The question addressed here is what thickness of a film with (10-11) faces gives Ag (P6_3/mmc) a work function of 4.57 eV, allowing a deviation of 0.01 eV. It is answered by calculations with PBEsol in the unnamed code. Results can be obtained at 4.2, 6.6, 9 and 11.4 Å, but not at intermediate or further settings.

The search begins at 9 Å, where the result is 4.51 eV. Being below the target, the first value does not by itself indicate how to proceed, so 11.4 Å is tried next and gives 4.50 eV. Reversing direction to 6.6 Å gives 4.57 eV, as the previous step had led away from the target. This result is close enough to the target, within the stated tolerance, and the search ends at this point.